Search among crystals that contain tin for a target transverse speed of sound

Sought: one of 12 crystals that contain tin with a transverse speed of sound of 1.5 km/s, within 0.1 km/s. Candidates are calculated one at a time with PET-OMAD-S in UPET. The candidates and their known mean atomic mass are as follows.

| candidate | structure | mean atomic mass (u) |
|---|---|---|
| SiGe4SnPb2 | I-4 | 106 |
| Si3Sn3N8 | R3 | 39 |
| NiCuSn | I4/mmm | 80 |
| CaIn2Sn | P4/mmm | 97 |
| Ge9Sn | R3m | 77 |
| Si3Ge2Sn | Imm2 | 58 |
| SiSnPbC | Pm | 92 |
| Cd3SnSe4 | P4/mmm | 96 |
| GeSn2Te3Se | Cm | 110 |
| Sn3N4 | P6_3 | 59 |
| Zn2SiSnBi4 | I-4 | 139 |
| Si9GeSnC | Cm | 38 |

The choice is guided by earlier results for crystals that contain tin: a higher mean atomic mass usually comes with a lower transverse speed of sound. The search starts with Sn3N4, which gives 2.4 km/s. The value lies above the target, so CaIn2Sn is chosen for its higher mean atomic mass, 97 u. It yields 1.9 km/s. The last two results, joined by a straight line, suggest a mean atomic mass of about 127 u. The nearest candidate still available is Zn2SiSnBi4 at 139 u. It gives 1.5 km/s. This meets the target within the tolerance, so the search ends here with this crystal.